## Al4Ni3Pt (R3): pressure required for a given lattice parameter c

For Al4Ni3Pt (R3), the lattice parameter c is to be brought to 8.264 Å, within 0.004 Å, by choice of pressure. Each run is a calculation with CHGNet 0.3.0 in the chgnet package. Runs can be carried out at 0, 1.5, 3 and 6 GPa and at no other setting.

At 1.5 GPa, the first run yields 8.254 Å.

The value so far is too low. Since pressure usually shortens the lattice parameters, the next run uses 0 GPa. It gives 8.265 Å.

The tolerance is met, so no further run is needed.

The interpolated setting for exactly 8.264 Å is about 0.14 GPa.